The target is a minimum direct gap of 1.67 eV, with a tolerance of 0.09 eV, and the candidates are 14 crystals of space group R3m. Their minimum direct gap is calculated one by one with r2SCAN in VASP 6.6.1. All structures entering these calculations had previously been relaxed with LDA.

The mean atomic mass of every candidate is already known and is listed in the following table.

```
candidate,mean atomic mass (u)
Si7Ge,33.65
CaPt3PbO8,73.89
Al2Ga3As2P3,50.59
MgZn4S5,44.61
Si4GeC5,24.50
AlGa4As3P2,59.26
ScZnAlO4,28.76
MgZnO2,30.42
MgGaInO4,38.98
ZnCdTe2,108.25
YAlAsP,55.45
AlGaIn2As4,78.25
MgZn4PbS6,57.12
Ga4InN5,46.37
```

Among crystals of space group R3m, earlier results show that those with a higher mean atomic mass mostly have a smaller minimum direct gap. This trend guided the choice of candidates. For MgZnO2, the first candidate, the minimum direct gap is 2.04 eV. Since the result lies above the target, the next candidate should have a higher mean atomic mass. This is Si7Ge, with 33.65 u, and its calculation gives 1.72 eV. This value meets the target within the tolerance, so this crystal is the one being looked for.